At which pressure does the density of MgS (rock salt) come to 3.09 g/cm³, within 0.03 g/cm³? Calculations with PBEsol in the unnamed plane-wave code answer the question. A run is possible at -2, -1, 0, 0.9, 2.1, 4.5, 9, 15 and 22.5 GPa, and at no setting in between or beyond.

At 0 GPa, the first calculation yields 2.69 g/cm³. The value so far is too low. Since pressure raises the density, the search moves to 4.5 GPa, which gives 2.83 g/cm³. Drawing a straight line through the last two results, we expect the target at about 12.86 GPa. The run at 15 GPa, the nearest option, yields 3.11 g/cm³. The result is close enough to the target, and no further run is needed.